To find the strain along [0001] under uniaxial stress that brings the minimum direct gap of Si9Ge (R3m) to 1.24 eV (within 0.02 eV), a series of PBEsol calculations was run in Quantum ESPRESSO. Runs are available only at -1.6, -0.8, 0, +0.8 and +1.6 %.

At 0 %, the starting point, the result is 1.34 eV. Since the value is too high and the direction is not yet known, a second run was made at -1.6 %. It gives 1.10 eV. On a linear estimate the target lies at about -0.67 %. Running at the nearest available setting, -0.8 %, yields 1.24 eV. The result meets the target (1.24 eV) within tolerance. Search complete.